### Strain normal to the plane of SiGeN2O (P2_1) as a function of biaxial strain in the (100) plane

For SiGeN2O (P2_1), which biaxial strain in the (100) plane gives a strain normal to the plane of 0.56 %, within 0.10 %? Each run is a MACE-MPA-0 calculation in MACE. Runs can be made only at -2, -1, +1 and +2 %. Settings in between cannot be run.

First run: −2 %, giving 1.12 %. Because a crystal that is stretched in a plane usually gets thinner across it and the current value is too high, the next setting to try is −1 %. This yields 0.56 %. This lies within the tolerance. The search ends.